The maximum lasting d-shell moment of crystals of three elements: finding a match to a target

With PBEsol+DMFT in w2dynamics, the maximum lasting d-shell moment of 15 crystals of three elements is calculated in turn to find one within 0.060 μB of 0.324 μB. All structures had first been relaxed, using r2SCAN. DMFT describes the paramagnet at 600 K. The maximum instantaneous d-shell moment of the candidates, taken from earlier calculations, is listed below.

| candidate | max. instantaneous moment of a d shell (μB) |
|---|---|
| MnPtO2 (R-3m) | 3.99 |
| TiVC (P4/nmm) | 1.91 |
| InNiSn (I4/mmm) | 0.94 |
| Hf5NbC3 (P31m) | 1.70 |
| Al4RuOs (Pmc2_1) | 1.39 |
| Ti6InSn (Pm-3) | 1.69 |
| ZrTiC2 (P-3m1) | 1.48 |
| MoSiC2 (P6_3mc) | 1.74 |
| NbCo2Pt (Heusler) | 1.75 |
| HfAlNi2 (Heusler) | 1.01 |
| ZrTiN2 (P-6m2) | 1.39 |
| CaPd4O8 (R-3m) | 1.70 |
| In2Ni3Sb (P6/mmm) | 0.97 |
| ZrTi3N4 (I4/mmm) | 1.44 |
| NiPdGe (P4/nmm) | 0.97 |

In earlier results for crystals of three elements, maximum instantaneous d-shell moment and maximum lasting d-shell moment mostly rise together, a larger maximum instantaneous d-shell moment coming with a larger maximum lasting d-shell moment. The next candidate is chosen accordingly.

The first candidate is NiPdGe, with a maximum lasting d-shell moment of 0.019 μB. That is too low, so a crystal with a larger maximum instantaneous d-shell moment comes next: HfAlNi2, with 1.01 μB. It gives 0.088 μB. Too low. Moving to a larger maximum instantaneous d-shell moment, the next candidate is ZrTiN2 (1.39 μB), which yields 0.062 μB. The step to ZrTiN2 went away from the target despite the rule of thumb. Since the maximum instantaneous d-shell moment is not all that counts, the search goes on. Since the value is too low, ZrTiC2 is calculated next for its larger maximum instantaneous d-shell moment of 1.48 μB. The result is 0.062 μB. That is too low, so a crystal with a larger maximum instantaneous d-shell moment comes next: Ti6InSn, with 1.69 μB. It gives 0.319 μB. The search therefore ends here with the crystal sought.